Search among crystals of four elements for a specified band gap

Which of 8 crystals of four elements has a band gap of 1.083 eV within 0.100 eV? To answer this, candidates were calculated one after another using B3LYP as implemented in VASP 6.6.1. The crystal structures had previously been relaxed with PBEsol. The candidates and their known mean atomic mass are as follows.

```
candidate    structure  mean atomic mass (u)
GePbSeS            R3m                  97.7
GaIn2Cu3O6        C2/m                  48.8
NbPb2BiO6         Pmm2                  81.2
Na2LiY3S6         C2/m                  42.7
AlGa2In3As6       P31m                  80.0
BaSrZr2O6       P4/mmm                  50.3
LuAlIn2O6           R3                  52.8
TiSnSe4O12         P-1                  37.5
```

Among crystals of four elements, a higher mean atomic mass has in earlier results mostly gone with a smaller band gap. The selection of candidates was guided accordingly. For TiSnSe4O12, taken first, the result is 4.415 eV. As the result exceeds the target, we turned to NbPb2BiO6, whose mean atomic mass is higher (81.2 u). The calculated value is 2.785 eV. Since the result is too high, a candidate with a higher mean atomic mass was selected, namely GePbSeS (97.7 u), which gives 0.996 eV. The search thus ends with this crystal, whose value agrees with the target of 1.083 eV within the tolerance.